The question here is at which pressure the mean nearest-neighbour distance of HgPbS2 (R-3m) reaches 2.77 Å, within 0.01 Å. We answer it with PET-OMAD-S calculations in UPET. You can choose from 0, 2, 4, 6 and 8 GPa. Other settings cannot be run.

Running at 0 GPa first, we obtain 2.80 Å. Running 2 GPa next gives 2.77 Å. This setting was chosen because the value was too high and pressure usually brings the atoms closer together. The result falls within the tolerance, which completes the search.